**Which biaxial strain in the (0001) plane sets the density of YGaN2 (P3m1) to a given value**

Target: density of YGaN2 (P3m1) equal to 5.20 g/cm³ within 0.01 g/cm³, varying biaxial strain in the (0001) plane. Method PBE, code VASP 6.6.1. Only -3, -2, -1 and 0 % can be run, and nothing in between.

A first run at 0 % yields 5.12 g/cm³. Current result: too low. Stretching a crystal usually lowers its density, so the correction points one way, and −1 % is the next run. It gives 5.17 g/cm³. From a linear estimate the target lies at about −1.6 %, so next is −2 %, the closest available. It gives 5.22 g/cm³. The search ends without a setting inside the tolerance. 5.20 g/cm³ lies between the results of the neighbouring settings −2 % and −1 %. Of the two, −2 % is closer, with 5.22 g/cm³. Drawing a straight line between both results gives about −1.6 % at the target.